Which of 9 crystals with the rock-salt structure has a bulk modulus of 195 GPa, within 2 GPa? I calculated the bulk modulus with MACE-MPA-0+D3(BJ) in MACE, one candidate at a time.

Earlier calculations already give the mean nearest-neighbour distance of each candidate, and I have collected them in the table below.

| candidate | mean nearest-neighbour distance (Å) |
|---|---|
| BaO | 2.77 |
| CaS | 2.82 |
| SrS | 2.99 |
| BaSe | 3.30 |
| BaS | 3.20 |
| RbF | 2.82 |
| MgS | 2.57 |
| KF | 2.68 |
| ZnO | 2.15 |

Earlier results for crystals with the rock-salt structure show that those with a larger mean nearest-neighbour distance mostly have a lower bulk modulus, and I used this to guide my choice.

I started with BaS, which gives 46 GPa. Falling short of the target, I turned to a crystal with a smaller mean nearest-neighbour distance, ZnO at 2.15 Å. It gives 195 GPa. So this is the crystal the search was meant to find.